For Hf2Ta3C5 (R-3m), the pressure is varied until the density equals 13.78 g/cm³ within 0.01 g/cm³. Each run is a PBE calculation in VASP 6.6.1. Runs are available only at the following settings: 0, 1.5, 3 and 4.5 GPa.

The search starts at 1.5 GPa, which gives 13.68 g/cm³. Pressure raises the density. With the value too low, this points to 3 GPa as the next setting. Result: 13.75 g/cm³. The last step went in the right direction but not far enough. The next run is at 4.5 GPa, further on. It gives 13.82 g/cm³. The results for the adjacent settings 3 GPa and 4.5 GPa enclose 13.78 g/cm³, yet each lies outside the tolerance. The closest result belongs to 3 GPa and amounts to 13.75 g/cm³. Joining the two results by a straight line gives an estimate of about 3.6 GPa for the target.

The following table records each run described above, in the order performed.

```
pressure (GPa)  density (g/cm³)
1.5                       13.68
3                         13.75
4.5                       13.82
```